**The mean nearest-neighbour distance of crystals that contain carbon and the search for a target value**

The aim is to find which of 10 crystals that contain carbon has a mean nearest-neighbour distance of 2.01 Å, within 0.02 Å. The mean nearest-neighbour distance is calculated for one candidate at a time with PBE in VASP. Below, the table lists the mean atomic mass of each candidate, which is already known.

```
candidate,structure,mean atomic mass (u)
Ni3C,P6_322,47
Si3Ge2PbC2,Pm,58
Gd2YSbC,P4/mmm,107
TiRu3CN3,P3m1,51
NaLi3C4,Pmm2,11
Ti2WMoC4,C2/m,53
HfV3C4,C2/m,47
Si5Ge2C3,Imm2,32
Zr2CN,P3m1,52
Zr2NbCN2,P-3m1,53
```

For crystals that contain carbon, earlier results show that a higher mean atomic mass mostly goes with a larger mean nearest-neighbour distance, and the choice of candidates followed this trend.

The first calculation, for Gd2YSbC, gives 2.66 Å. This is too high, so a crystal with a lower mean atomic mass is next: Ni3C, whose mean atomic mass is 47 u. It gives 1.89 Å. A straight line through the last two results suggests a mean atomic mass near 56 u. Of those remaining, Si3Ge2PbC2 (58 u) is closest, and it gives 2.13 Å. A linear estimate from the last two results points to a mean atomic mass of about 52 u. The closest remaining candidate is Zr2CN, with 52 u, which gives 2.31 Å. Against the rule of thumb, Zr2CN gives a result further from the target. The mean atomic mass alone therefore does not decide the outcome, and the search goes on. Since the value is too high, the next candidate is TiRu3CN3, with a lower mean atomic mass of 51 u. Its result is 2.01 Å. The result matches the target of 2.01 Å within the tolerance, so this crystal is the one sought.